The goal is an ionisation energy of 7.079 eV, within 0.100 eV. The candidates are 12 films with (10-10) faces. We compute them one by one using PBE in Quantum ESPRESSO 7.5.

Here is the band gap of each candidate. We know these from earlier calculations.

| candidate | crystal structure | film | band gap (eV) |
|---|---|---|---|
| BN(10-10) | wurtzite | 11.1 Å | 3.839 |
| TiSiC2(10-10) | P6_3mc | 5.5 Å | 0.413 |
| Sc2AlN3(10-10) | – | 8 Å, Sc at the surface | 0.771 |
| GaInS3(10-10) | R32 | 5.6 Å | 1.924 |
| SiO2(10-10) | R32 | 4.6 Å | 3.679 |
| ScAlN2(10-10) | R-3m | 4.4 Å | 0.159 |
| AlP(10-10) | wurtzite | 10.1 Å | 1.837 |
| Zn3TeSe2(10-10) | – | 10 Å, Te at the surface | 1.087 |
| TiTl2As2S6(10-10) | P-3 | 17.2 Å | 1.099 |
| Al3Ga3Sb3As2P(10-10) | P31m | 12.5 Å | 0.649 |
| InSb(10-10) | wurtzite | 16.2 Å | 0.287 |
| ScAl2N3(10-10) | P-3m1 | 9.1 Å | 1.291 |

Earlier results give us a hint for films with (10-10) faces. Those with a larger band gap mostly have a higher ionisation energy as well. We let this guide the choice.

We calculate AlP(10-10) first and get 5.695 eV. Too low. We move to SiO2(10-10), whose band gap is larger at 3.679 eV. That gives 7.082 eV. This meets 7.079 eV within the tolerance. So the search has found its crystal.